Which pressure gives PtWSe4 (P2/m) a lattice parameter a of 5.671 Å, within 0.009 Å? This is determined with optB88-vdW in CP2K. No settings other than 0, 0.5, 1 and 1.5 GPa are available for runs.

The search starts at 0 GPa, with a result of 5.805 Å.

The value so far is too high. Since pressure usually shortens the lattice parameters, the next run uses 1 GPa, which gives 5.668 Å.

That is close enough to the target, so the search stops here.